Here the goal is a mean nearest-neighbour distance of 2.8616 Å for HfAu2 (I4/mmm), within 0.0040 Å, and the setting to vary is pressure. All runs use r2SCAN in VASP. The available runs are at 0, 2, 4 and 8 GPa, and computing at any other setting was not possible.

The first run, at 2 GPa, gives 2.8843 Å. So far the result is too high, and pressure usually brings the atoms closer together. That points to 8 GPa, and running it gave 2.8530 Å. With the target bracketed by 2 GPa and 8 GPa, a run at 4 GPa follows, giving 2.8736 Å. No setting hits the target. The target of 2.8616 Å lies between the results for 4 GPa and 8 GPa, two neighbouring settings, but neither is within tolerance. The closest is 8 GPa at 2.8530 Å, and a straight line between the two results reaches the target at about 6.3 GPa.